Calculations with PET-OMAD-S in UPET tell us at which strain along [100] under uniaxial stress the volume per atom of AlGa6InN8 (Cm) equals 11.949 Å³ within 0.020 Å³. Only the settings -3, -1.5, 0, +1.5 and +3 % are available for a run, and the search stays within them.

Starting at 0 %, we find 11.753 Å³. The current result is too low. Since stretching a crystal usually gives it more volume, the next run moves to +1.5 %, which gives 11.846 Å³.

From a straight line through the last two points, the target lies at about +3.2 %. The nearest setting, +3 %, gives 11.941 Å³. This meets the target of 11.949 Å³ within the tolerance, after three runs in total.

We now gather the runs described so far into one table, keeping the order in which they are carried out.

| strain (%) | volume per atom (Å³) |
|---|---|
| 0 | 11.753 |
| 1.5 | 11.846 |
| 3 | 11.941 |